# Finding the biaxial strain in the (001) plane that gives Ga2CdSe4 (I-4) a set density

For Ga2CdSe4 (I-4), the biaxial strain in the (001) plane that gives a density of 5.41 g/cm³, within 0.01 g/cm³, is sought with PET-OMat-S+D3(BJ) calculations in UPET. Only the settings -3, -2, -1 and 0 % are available for runs.

Run one: 0 %, with 5.27 g/cm³. Because stretching a crystal usually lowers its density, a value that is too low points to -1 %. That setting gives 5.31 g/cm³. A linear estimate from the last two runs puts the target near -3.5 %. The closest setting, -3 %, yields 5.42 g/cm³. This is within tolerance of the target, 5.41 g/cm³, and the search ends after three runs.